Finding the biaxial strain in the (10-10) plane that gives Be (hcp) the wanted density

Using MACE 0.3.16 with MACE-MPA-0, I searched for the biaxial strain in the (10-10) plane at which the density of Be (hcp) comes to 1.97 g/cm³, within 0.01 g/cm³. For this check, the available settings are -1.5, -0.75, 0, +0.75 and +1.5 %, so the answer has to come from one of those.

First run at 0 %: 1.93 g/cm³. The value so far is too low. Since stretching a crystal usually lowers its density, the next run goes to -1.5 %, which gives 1.97 g/cm³. That meets the target of 1.97 g/cm³ within the tolerance. The search is finished.